We look for a crystal among 12 point defects in crystals that contain oxygen with a change in volume per atom of -1.6 %. A result within 0.2 % counts. Each candidate is calculated on its own with PET-OMat-S in UPET.

For each candidate, the distance to the site's neighbours is already known from earlier calculations. The table shows these values.

| candidate | crystal structure | defect | mean distance to neighbours (Å) |
|---|---|---|---|
| TiCd2SnO6 | R3 | Ga-doped, cell of 40 atoms | 2.047 |
| VAl3O6 | R3 | Cd-doped, cell of 40 atoms | 2.258 |
| Sc3GaO6 | R-3 | Pb-doped, cell of 40 atoms | 2.305 |
| HfTiO4 | P2_12_12 | V-doped, cell of 24 atoms | 1.996 |
| Mg2ZnO3 | Immm | In-doped, cell of 30 atoms | 2.249 |
| SiO2 | P6_322 | B-doped, cell of 36 atoms | 1.463 |
| GeSn3O8 | Cmmm | Ga-doped, cell of 24 atoms | 2.026 |
| LaFe2BiO6 | R3 | Cd-doped, cell of 30 atoms | 2.289 |
| CaCu2O3 | Pmmn | 4.17% H | 1.634 |
| BaSr2MgGe2O8 | P-3m1 | N-doped, cell of 28 atoms | 1.789 |
| V3Al3C4O4 | Pm | 12.5% F | 2.053 |
| BAsO4 | I-4 | P-doped, cell of 30 atoms | 1.549 |

I used a trend from earlier results for point defects in crystals that contain oxygen. In these, a larger distance to the site's neighbours mostly comes with a larger change in volume per atom.

We start with B-doped SiO2. The result is -3.7 %. Since the result is too low, we look for a larger distance to the site's neighbours. CaCu2O3 with 4.17% H has 1.634 Å. Its result is -0.5 %. A linear estimate from the last two results gives a distance to the site's neighbours of about 1.575 Å. P-doped BAsO4 is the closest of the remaining candidates, with 1.549 Å. It gives -1.7 %. This is within the tolerance of the target. So this is the crystal we were looking for.